At which strain along [001] under uniaxial stress does the minimum direct gap of Zn2TeSe (P-4m2) come to 0.96 eV, within 0.01 eV? The question was answered with PBEsol+D3 calculations carried out in GPAW. The calculations start from structures that had already been relaxed with PBEsol. Runs are available at 0, +1, +2 and +3 % and at no other settings, which means the setting in question can only be one of these.

The initial run is made at +1 % and gives 0.94 eV. Being too low, this value calls for a second run to settle the direction, made at +3 % and giving 0.88 eV. A linear estimate from the last two results places the target near +0.3 %. The closest setting available is 0 %, where the value is 0.97 eV. The result is within the tolerance of the target, which concludes the search.